This search covers 9 crystals of space group R-3m. The target is a band gap of 4.9 eV, within 0.1 eV, calculated with GLLB-SC in GPAW 26.7.0 for one candidate at a time. Before these calculations, the structures were relaxed with PBEsol, which is not the method used here.

The mean atomic mass is already known for each candidate and is listed below.

```json
[
  {"candidate": "Ca2PI", "mean atomic mass (u)": 59.5},
  {"candidate": "Hf5SiN8", "mean atomic mass (u)": 73.8},
  {"candidate": "Ge2TeSe", "mean atomic mass (u)": 88.0},
  {"candidate": "Mg2NCl", "mean atomic mass (u)": 24.5},
  {"candidate": "Ca2PCl", "mean atomic mass (u)": 36.6},
  {"candidate": "NaInSe2", "mean atomic mass (u)": 73.9},
  {"candidate": "CaPbS2", "mean atomic mass (u)": 77.8},
  {"candidate": "BaBeTe2", "mean atomic mass (u)": 100.4},
  {"candidate": "Ca2PBr", "mean atomic mass (u)": 47.8}
]
```

Among crystals of space group R-3m, a higher mean atomic mass has in earlier results mostly gone with a smaller band gap. The search makes use of this.

1. For the first candidate, Ca2PBr, the band gap is found to be 3.2 eV.
2. The result falls short of the target, so the search turns to a lower mean atomic mass. With Mg2NCl, whose mean atomic mass is 24.5 u, the value is 4.9 eV.

This matches the target of 4.9 eV within the tolerance, so the search is complete.